## Screening crystals of space group R3m for a target effective hole mass

You want to know which of 9 crystals of space group R3m comes to an effective hole mass of 0.257 mₑ, give or take 0.030 mₑ. I work through them one at a time with PBE in GPAW 26.7.0. The band gap of each candidate is known from earlier calculations and appears in the table below.

```
candidate   band gap (eV)
MgHgS2              0.798
Al3In2P5            1.380
MgPbTeSe            0.519
Zr2Rh2BiSb          1.054
KAgIBr              2.126
Al3In2Sb5           0.392
Ag3TeS3Cl           1.074
ScGaAs2             0.735
Al3In2As5           0.539
```

The choice follows a trend from earlier results for crystals of space group R3m: a larger band gap mostly comes with a larger effective hole mass.

1. For Ag3TeS3Cl, the first candidate, the effective hole mass comes out at 1.010 mₑ.
2. That is too high, so I take a crystal with a smaller band gap next: Al3In2Sb5, whose band gap is 0.392 eV. It gives 0.079 mₑ.
3. A linear estimate places the target at a band gap near 0.522 eV. Among the remaining crystals, MgPbTeSe with 0.519 eV is closest. It gives 0.273 mₑ.

It falls within the tolerance, so this crystal is the one, found after three runs.